We look for the share of N replaced by P that brings the lattice parameter c of YSc3In2N6 (C2/m) to 7.161 Å, allowing a deviation of 0.060 Å. The runs are PBEsol calculations carried out in GPAW. Here the available settings are 0, 33.3, 50, 83.3 and 100 %, and results exist for no others.

Starting at 83.3 %, the result is 7.480 Å. This is too high, and with a single run it is not clear which way to go, so a second run is made at 100 %. It gives 7.662 Å. Taking the last two runs as points on a straight line puts the target at roughly 54 %. Running at 50 %, as near to that as the settings allow, gives 7.203 Å. That is close enough to the target, and the search is complete after three runs.